Among 11 crystals of space group C2/m, we look for one whose formation energy comes to -1.55 eV/atom, with a tolerance of 0.05 eV/atom. We compute the formation energy candidate by candidate, using PBE in VASP 6.6.1.

Each candidate's mean nearest-neighbour distance is known from earlier calculations. The values are as follows.

```
candidate   mean nearest-neighbour distance (Å)
Ba3Cd2As4                                2.9265
Ti5Nb2N7                                 2.1258
Zr2CN                                    2.3120
ZnCd5Te6                                 2.8502
HfNb5N6                                  2.1927
FeNi2Pt                                  2.5558
Sc2Al2InN5                               2.1349
WMo6                                     2.7389
Zr2TiSnS8                                2.5119
Ba3Zn2As4                                2.8268
MnPbTe2                                  3.0092
```

To choose the next candidate, I rely on earlier results for crystals of space group C2/m: those with a larger mean nearest-neighbour distance mostly have a higher formation energy.

The first candidate is Zr2TiSnS8, and its formation energy is -1.13 eV/atom. This is above the target, so we pick a crystal with a smaller mean nearest-neighbour distance next: Zr2CN, with a mean nearest-neighbour distance of 2.3120 Å. It gives -1.39 eV/atom. A straight line through the last two results places the target at a mean nearest-neighbour distance of about 2.1890 Å. Of the remaining candidates, HfNb5N6 comes closest (2.1927 Å), and it gives -1.16 eV/atom. Instead of approaching the target, the result for HfNb5N6 moves away from it. So the mean nearest-neighbour distance is only part of the picture, and we carry on. Because the result is too high, we move to a smaller mean nearest-neighbour distance and choose Ti5Nb2N7 (2.1258 Å). Its result is -1.54 eV/atom. This matches -1.55 eV/atom within the tolerance, so the search ends here after four runs.